# Finding a crystal with a wanted minimum direct gap among crystals of space group R3m

The task is to find which of 10 crystals of space group R3m comes to a minimum direct gap of 2.94 eV, allowing 0.10 eV. The candidates are calculated with PBE in CP2K, one at a time.

The following table shows the volume per atom of the candidates, which is known from earlier calculations.

| candidate | volume per atom (Å³) |
|---|---|
| SrZrHfPbO6 | 14.59 |
| YGaN2 | 15.27 |
| Si3SnO8 | 19.89 |
| Na2ZrAlBO6 | 13.40 |
| Li2ZrAlBO6 | 13.09 |
| SiGe3 | 23.00 |
| ZnPbTeSe | 35.33 |
| Y2ScInN4 | 13.55 |
| Sc2O3 | 12.49 |
| CdPbSeS | 25.32 |

Among crystals of space group R3m, the minimum direct gap has mostly been found to decrease as the volume per atom becomes larger in earlier results, so this helped decide which candidate to try next.

The first calculation is for Li2ZrAlBO6 and gives 3.06 eV.

The result lies above the target, so Y2ScInN4 is tried next, as its volume per atom is larger (13.55 Å³). It gives 1.52 eV.

The result lies below the target, so Na2ZrAlBO6 is tried next, as its volume per atom is smaller (13.40 Å³). It gives 2.97 eV.

This result is close enough to the target of 2.94 eV, so the search ends with this crystal after three runs.